# Target elastic constant C11 in crystals with the bcc structure

We calculate the elastic constant C11 of 11 crystals with the bcc structure one after the other with SevenNet-l3i5 in SevenNet, until a value lies within 10.0 GPa of 230.9 GPa. Values of volume per atom from earlier calculations are available for all candidates and are shown in the following table.

| candidate | volume per atom (Å³) |
|---|---|
| Cr | 11.61 |
| Mo | 15.95 |
| Mn | 11.01 |
| In | 27.83 |
| Sr | 51.62 |
| Nb | 18.31 |
| Ta | 18.33 |
| Sn | 27.88 |
| Ca | 41.95 |
| Ag | 18.17 |
| W | 16.22 |

Within crystals with the bcc structure, earlier results link a larger volume per atom to a lower elastic constant C11 in most cases. Candidates are chosen with this in mind.

The search begins with W, which gives 455.5 GPa. To bring the value down, In is chosen for its larger volume per atom of 27.83 Å³. It yields 28.7 GPa. The last two results, on a straight line, place the target near a volume per atom of 22.33 Å³. We take Ta, the closest of the rest at 18.33 Å³, and obtain 235.1 GPa. This crystal meets the target of 230.9 GPa, and the search stops here.